Calculations with PBEsol in Quantum ESPRESSO 7.5 were run one candidate at a time to find which of 10 films with (11-20) faces gives a minimum direct gap of 1.187 eV within 0.070 eV.

The table below records the mean nearest-neighbour distance of each candidate, as obtained in earlier calculations.

| candidate | crystal structure | film | mean nearest-neighbour distance (Å) |
|---|---|---|---|
| ScGaHgO4(11-20) | R3m | 5.0 Å | 1.8751 |
| Zn3BeSeS3(11-20) | R3m | 3.8 Å | 2.1717 |
| CaAlAs(11-20) | P3m1 | 4.0 Å | 2.5995 |
| GaInBiSb(11-20) | R3m | 4.5 Å | 2.6976 |
| Zn5Se2S3(11-20) | R3m | 7.7 Å | 2.3020 |
| Hg3Te2S(11-20) | P3m1 | 6.7 Å | 2.6433 |
| MgCd4Te2Se3(11-20) | R3m | 4.4 Å | 2.5921 |
| ScAlN2(11-20) | P3m1 | 6.7 Å | 1.8877 |
| Pb5Se2S3(11-20) | R-3m | 8.5 Å | 2.7617 |
| MgO2(11-20) | R-3m | 4.8 Å | 1.6519 |

The choice was guided by earlier results for films with (11-20) faces, among which a larger mean nearest-neighbour distance mostly went with a smaller minimum direct gap.

The first candidate was ScAlN2(11-20), with a minimum direct gap of 2.274 eV. With the result too high, the search moved to a larger mean nearest-neighbour distance: Zn5Se2S3(11-20) (2.3020 Å), which gave 2.357 eV. The result for Zn5Se2S3(11-20) moved away from the target, contrary to the rule of thumb, so the mean nearest-neighbour distance was not all that counted. The search continued. To bring the value down, a larger mean nearest-neighbour distance was needed. Pb5Se2S3(11-20), at 2.7617 Å, was calculated and returned 1.220 eV. The requirement was met, and no further crystals were examined.